Among 11 crystals of space group P4/mmm that contain selenium, one is sought whose mean nearest-neighbour distance equals 2.6511 Å to within 0.0200 Å. Candidates are calculated in turn with PET-OMAD-S, using UPET. The following table gives the mean atomic mass of every candidate, which is available beforehand:

```
candidate    mean atomic mass (u)
LaYSe2                       96.4
Li2Mg3As2Se                  39.5
Ge2Sn2TeSe3                  93.4
ScPbSe2                     102.5
LaTiSeO2                     59.5
HgPtTeSe                    150.6
Pb4Te2SeS                   149.4
Li4SeS                       23.1
Sc2SeN                       45.7
Sr2SeO                       67.6
Zn4Se3S                      66.3
```

Earlier results for crystals of space group P4/mmm that contain selenium show that those with a higher mean atomic mass mostly have a larger mean nearest-neighbour distance. This guides the choice of candidates. The search begins with Sr2SeO. Its mean nearest-neighbour distance is calculated to be 2.8910 Å. A lower mean atomic mass is called for, as the last value was too high. For Li4SeS, with a mean atomic mass of 23.1 u, the calculation gives 2.4910 Å. A straight line through the last two results places the target at a mean atomic mass of about 40.9 u. Of the remaining candidates, Li2Mg3As2Se comes nearest (39.5 u), and it gives 2.6640 Å. This crystal therefore meets the requirement, and the search ends.